## Setting the mean nearest-neighbour distance of CoNi2IrSi4 (Pm) by variation of biaxial strain in the (001) plane

Task: find the biaxial strain in the (001) plane at which CoNi2IrSi4 (Pm) has a mean nearest-neighbour distance of 2.2855 Å (tolerance 0.0010 Å). Calculations are run with PBEsol in VASP. No settings other than -2.4, -1.2, 0, +1.2 and +2.4 % can be run.

The search begins at +1.2 %, which gives 2.2990 Å.

Result so far: too high. It is known that stretching a crystal usually moves its atoms apart. Accordingly, -1.2 % was run next and gave 2.2852 Å.

This meets the target of 2.2855 Å within the tolerance. No further runs were made.

The interpolated setting for 2.2855 Å is about -1.15 %.